## Crystals of space group Pm: screening for a target effective electron mass

Among 12 crystals of space group Pm, a crystal with an effective electron mass of 0.28 mₑ is sought, within a tolerance of 0.04 mₑ. Each candidate is calculated in turn, with PBE in VASP. The band gap of each candidate is known from earlier calculations and is listed below.

```
candidate	band gap (eV)
Nb3AlGa2N8	1.6
LuYSc2O6	3.1
Mg2AlGaIn2O8	2.2
MgCdPb2O4	2.0
Cs3KAg2Bi2	0.7
Al5GaSb2As3P	0.6
AlInB2N4	0.8
AlGa6InP8	1.3
Al4AsP3	0.5
Cs4SnPb3I12	2.2
Mg6Al3BS12	2.7
AlGa2In3P6	1.0
```

In earlier work on crystals of space group Pm, crystals with a larger band gap have mostly shown a larger effective electron mass. The next candidate is chosen with this in mind.

Starting with Cs4SnPb3I12, the result was 0.58 mₑ. The result exceeds the target. The next candidate is therefore Nb3AlGa2N8, whose band gap is smaller at 1.6 eV. Its result was 1.00 mₑ. The result for Nb3AlGa2N8 moved away from the target, contrary to the rule of thumb. The band gap is evidently not the sole factor. The search continues. As the value is too high, the search moved to a smaller band gap, choosing Al5GaSb2As3P (0.6 eV). The calculation gave 0.11 mₑ. Drawing a straight line through the previous two results pointed to a band gap of about 0.8 eV. Among those left, AlInB2N4 (0.8 eV) was closest. Its result was 0.32 mₑ. The result matches the target of 0.28 mₑ, so this is the crystal that was looked for. The search took four runs.